Using UPET with PET-OMat-S, a series of runs is made to locate the pressure at which the lattice parameter a of BaSnO3 (R-3) matches 5.78 Å to within 0.01 Å. Only the settings 0, 5, 10 and 20 GPa are available for these runs.

Starting at 5 GPa yields 5.72 Å.

It is known that pressure usually shortens the lattice parameters. With the present value too low, the search therefore moves to 0 GPa, which returns 5.78 Å. This is within tolerance of the target, so the search ends here.